Wanted is the share of Nb replaced by Ta at which the density of HfTi2Nb3N6 (Pmm2) comes to 10.939 g/cm³, give or take 0.200 g/cm³. The answer comes from calculations with PET-OMAD-S in UPET. Runs are possible only at 0, 33.3, 66.7 and 100 %.

The first run, at 100 %, gives 12.132 g/cm³. The first run used a setting at one end of the range. Its value was too high. Only settings on one side remain. The next run uses 66.7 %. It gives 10.932 g/cm³. At 66.7 %, the value of 10.932 g/cm³ meets the target of 10.939 g/cm³. Interpolated between the runs, the setting for exactly 10.939 g/cm³ is about 66.9 %.